Target: a volume per atom of 27.298 Å³ for Sn (I4_1/amd), within 0.030 Å³. Setting varied: biaxial strain in the (001) plane. Method: PBEsol in the unnamed plane-wave code. Only the settings 0, +0.8, +1.6 and +2.4 % can be used here, so any value in between has to be judged from these runs.

A first calculation at 0 % returns 26.875 Å³. The current value is too low, and stretching a crystal usually gives it more volume. This points to +1.6 % as the next setting. The run gives 27.288 Å³. This falls inside the tolerance, so no further runs are needed. In total the search took two runs.